Which biaxial strain in the (0001) plane gives CrFeAs2 (P-3m1) the Fermi velocity we want

This search looks for the biaxial strain in the (0001) plane that gives CrFeAs2 (P-3m1) a Fermi velocity of 3.32 ×10⁵ m/s, within 0.01 ×10⁵ m/s. All runs use PBE in GPAW 26.7.0. Only a fixed set of settings is available for runs, namely 0, +0.5, +1 and +1.5 %.

Starting at +0.5 %, we get 3.41 ×10⁵ m/s. That is too high, and from one run we cannot tell which way to go, so the second run is at +1.5 %. It gives 3.20 ×10⁵ m/s. The last two runs, joined by a straight line, point to about +0.93 %. So we take +1 %, the closest available setting, which gives 3.32 ×10⁵ m/s. This falls inside the tolerance, so the search is finished.

For reference, this is the full list of runs, oldest first:

```
strain (%)  mean Fermi velocity (×10⁵ m/s)
0.5                                   3.41
1.5                                   3.20
1                                     3.32
```